The aim is to find the thickness of a film with (11-20) faces at which WN (WC type) has a mean nearest-neighbour distance of 2.101 Å, to within 0.003 Å. I use MACE-MPA-0 in MACE. Available settings: 5.7, 8.6, 11.5 and 14.4 Å. Calculations at other settings are not possible.

My first run is at 11.5 Å. It gives 2.116 Å. That is too high, and one run does not show which way to go, so I try 5.7 Å. It gives 2.058 Å. With the target between the values at 5.7 Å and 11.5 Å, I choose 8.6 Å next. The result is 2.099 Å. This result lies within the tolerance of the target, and I stop after three runs.